Calculations with PBEsol in VASP are used to find out which biaxial strain in the (001) plane brings the effective electron mass of YTaO4 (P2/c) to 1.733 mₑ, to within 0.006 mₑ. Only a fixed set of settings is available for the runs, namely -2.25, -1.5, -0.75 and 0 %.

A first run is made at 0 %, and it gives 1.681 mₑ. Since the first result was too low and it came from the setting at the very end of the range, the search had to move in the only direction left. This led to -1.5 %, which gave 1.737 mₑ. With this value inside the tolerance, the search is finished.